**Determination of the biaxial strain in the (0001) plane at which NbN (WC type) attains a specified maximum zone-centre phonon frequency without LO shift**

A value of the biaxial strain in the (0001) plane is sought for which NbN (WC type) has a maximum zone-centre phonon frequency without LO shift of 557.9 cm⁻¹, within 2.0 cm⁻¹. The maximum zone-centre phonon frequency without LO shift is calculated with PBEsol using Quantum ESPRESSO. Only the settings -1, 0, +1 and +2 % can be used for runs.

The search is begun at 0 %, where 547.3 cm⁻¹ is found.

As the result is too low and a single run does not indicate the direction, a second calculation is performed at +2 %, yielding 523.2 cm⁻¹.

A linear estimate from the last two results places the target near -0.9 %. The closest setting available is -1 %, which yields 558.1 cm⁻¹.

The result agrees with the target, 557.9 cm⁻¹, to within the tolerance. The search is therefore stopped.